Among 11 crystals that contain strontium, one is sought whose formation energy equals -0.9436 eV/atom to within 0.1000 eV/atom. Calculations with r2SCAN in the unnamed code are made for a single candidate at a time.

The candidates and their volume per atom, as obtained in earlier calculations, are tabulated below.

```
candidate       structure  volume per atom (Å³)
Sr2HfTiO6           Fm-3m                 12.90
SrSn2Sb2            P-3m1                 34.00
SrNb2PbO6           Fm-3m                 13.27
Sr2TiSnO6            Pmm2                 12.72
SrLaNb2O6           I-42m                 13.16
Sr3Si2As4            C2/c                 27.12
Sr4Ca2Li3Pt3           P1                 31.13
SrGeS3                R32                 23.86
SrMg2InGe            I4mm                 25.49
SrMoO4             I4_1/a                 14.62
Sr3TaGa3Si2O14       P321                 13.19
```

The choice is guided by earlier results for crystals that contain strontium, in which a larger volume per atom usually accompanies a higher formation energy. Starting with SrNb2PbO6 gives a formation energy of -2.6349 eV/atom. With the value below the target, a candidate with a larger volume per atom is needed, and SrGeS3 (23.86 Å³) gives -0.8957 eV/atom. SrGeS3 gives -0.8957 eV/atom, close enough to -0.9436 eV/atom. The search took two runs.